The task is to find the share of Sc replaced by In at which the volume per atom of Sc5AlN6 (P2/m) reaches 11.34 Å³, within 0.05 Å³. This is determined by calculations with r2SCAN in VASP 6.6.1. Runs are limited to 0, 40, 60, 80 and 100 %.

The first run, at 0 %, gives 10.97 Å³.

Run 1 was made at an extreme setting. Its result falls short of the target, which leaves the settings on one side as the only candidates. 40 % follows and yields 11.37 Å³. This is within the tolerance, and the search ends.